The aim of this part of the work was to locate the biaxial strain in the (001) plane for which the strain normal to the plane of EuPdPtAs2 (P4/nmm) equals −3.46 % within a tolerance of 0.40 %. The calculations were carried out with PBE in VASP 6.6.1. Since runs are possible only at -3, -1.5, +1.5 and +3 %, the answer is restricted to these values.

Starting at −3 %, we obtain 4.66 %. It is known that a crystal that is stretched in a plane usually gets thinner across it. As the current result was too high, this pointed to −1.5 % as the next setting, and the run there gave 1.99 %. From a linear estimate through the previous two runs, the target should lie at about +1.6 %. The closest setting that can be used is +1.5 %, and it gives −1.80 %. A straight line through the last two results reaches the target at about +2.8 %. The nearest available setting is +3 %, which gives −3.52 %. This is close enough to the target of −3.46 % to fall within the tolerance, which ended the search.